Finding a crystal with a given band gap among crystals of space group C2/m that contain fluorine

This search asks which of 10 crystals of space group C2/m that contain fluorine reaches a band gap of 3.603 eV, within 0.200 eV. We use HSE06 in VASP 6.6.1 and calculate one candidate at a time. Keep in mind that a different method, PBEsol, was used to relax the crystal structures before these calculations were done.

The mean atomic mass is already known for every candidate and is listed in the table below.

```
candidate   mean atomic mass (u)
Mg3ZnF8                    24.19
InCuF4                     42.39
Mg3CdF8                    28.11
Pb2OF5                     65.67
Ge2OF5                     32.03
Cd2HgF6                    59.93
Sn2OF5                     43.55
Ti4Pb2O9F2                 46.34
Ti2Ag5F13                  44.10
Mg3HgF8                    35.46
```

Among crystals of space group C2/m that contain fluorine, earlier results show that the band gap is mostly smaller when the mean atomic mass is higher. This guided which candidate we tried. Our first choice is Ge2OF5, with a calculated band gap of 4.604 eV. That is too high. The next candidate should have a higher mean atomic mass, so we choose Mg3HgF8, with 35.46 u, and obtain 5.404 eV. The result for Mg3HgF8 moved away from the target, against the rule of thumb. So the mean atomic mass is not all that counts, and we continue the search. Since we are above the target, we look for a higher mean atomic mass. For Ti4Pb2O9F2 it is 46.34 u, and the result is 3.751 eV. This crystal fulfils the target of 3.603 eV. It is the one we were looking for, found after three runs.